Problem: at which pressure does the lattice parameter c of LaIrGe3 (I4mm) reach 10.12 Å, within 0.01 Å? I answer this with MACE-MPA-0 calculations in MACE. For the calculations, I am limited to 0, 2, 4 and 6 GPa.

The first run, at 0 GPa, gives 10.23 Å.

The result is too high. I know that pressure usually shortens the lattice parameters, so the next setting is 4 GPa. It gives 10.12 Å. I am now within the tolerance of the target and stop after two runs.